Target: change in volume per atom = 2.17 % ± 0.20 %. Candidates: 12 sodium-doped crystals that contain oxygen. Method: r2SCAN in VASP 6.6.1, one candidate per run.

The table lists the distance to the site's neighbours of each candidate as obtained in earlier calculations.

```
candidate  crystal structure                      defect  mean distance to neighbours (Å)
ZrO2                P4_2/nmc  Na-doped, cell of 24 atoms                           2.3834
CaRuO3                P6_322  Na-doped, cell of 30 atoms                           2.4082
KBrO3                    R3m  Na-doped, cell of 35 atoms                           2.8792
LiNbO2              P6_3/mmc  Na-doped, cell of 32 atoms                           2.2016
RuO2                P4_2/mnm  Na-doped, cell of 24 atoms                           2.1911
KNO3                     R3m  Na-doped, cell of 35 atoms                           2.6742
K2CaC2O6                R-3m  Na-doped, cell of 44 atoms                           2.9015
KLaTi2O6              P4/mmm  Na-doped, cell of 40 atoms                           2.8123
Ba2ZrHfO6             P4/mmm  Na-doped, cell of 30 atoms                           2.9964
Ag3SO4F                P-43m  Na-doped, cell of 36 atoms                           2.3840
MgO                rock salt  Na-doped, cell of 32 atoms                           2.2101
K3NbO8                 I-42m  Na-doped, cell of 48 atoms                           2.6846
```

In earlier results for sodium-doped crystals that contain oxygen, the change in volume per atom mostly falls as the distance to the site's neighbours rises: a larger distance to the site's neighbours goes with a smaller change in volume per atom. The candidates are chosen accordingly.

Starting with Na-doped MgO, the calculated change in volume per atom is 1.60 %.

The result falls short of the target. The next candidate has a smaller distance to the site's neighbours: Na-doped RuO2 (2.1911 Å), giving 2.44 %.

Too high. Next: Na-doped LiNbO2, with a larger distance to the site's neighbours (2.2016 Å). Result: 2.17 %.

With this result the crystal matches the target of 2.17 % within the tolerance, and the search stops.